# Adjusting biaxial strain in the (001) plane to set the in-plane stress of Mg3BN3 (P4/mmm)

The question is at which biaxial strain in the (001) plane the in-plane stress of Mg3BN3 (P4/mmm) equals 2.57 GPa, to within 0.60 GPa. It is answered by PBEsol calculations carried out in SIESTA 5.4.2. Runs are available only at the following settings: -2, -1, +1 and +2 %.

The first run is made at +2 % and gives 4.96 GPa.
As more stretching needs more tensile stress, a value that is too high indicates on which side to continue. The next run uses -1 % and yields -2.97 GPa.
A straight line through the two most recent results crosses the target at approximately +1.1 %. Calculated at +1 %: 2.62 GPa.
The search is terminated: the tolerance is satisfied after three runs.